To find a crystal with an electron affinity of 3.613 eV (within 0.030 eV) among 12 films with (11-20) faces that contain tin, I ran LDA calculations in SIESTA, one candidate after another. For the geometries, I used structures that had been relaxed with PBEsol beforehand.

From earlier calculations, the band gap of each candidate is as follows:

```
candidate	crystal structure	film	band gap (eV)
GeSn(11-20)	R-3m	6.5 Å, H-capped	0.858
Hf2CoAuSn2(11-20)	R3m	4.4 Å	0.168
Ge3Sn(11-20)	R3m	6.3 Å, H-capped	1.033
SnPbSeS(11-20)	R3m	4.2 Å	1.274
GeSnSeS(11-20)	R3m	8.0 Å	0.774
Si2Ge3Sn(11-20)	P3m1	6.1 Å, H-capped	1.415
Si3Sn(11-20)	P3m1	6.0 Å, H-capped	2.001
GeSnTeSe(11-20)	R3m	4.2 Å	0.834
Si3SnC4(11-20)	P3m1	6.4 Å	0.699
Si3Ge2Sn(11-20)	P3m1	8.1 Å, H-capped	1.183
Si2GeSn(11-20)	R3m	8.1 Å, H-capped	1.102
Sn5Se4S(11-20)	R-3m	8.4 Å	0.694
```

For films with (11-20) faces that contain tin, previous results suggest that where the band gap is larger, the electron affinity is mostly smaller. I let that guide the search.

The first candidate was Si2GeSn(11-20), with an electron affinity of 3.533 eV. The value falls short, which calls for a smaller band gap. Ge3Sn(11-20), with 1.033 eV, gave 3.630 eV. This crystal fits the target, so no further candidates needed checking.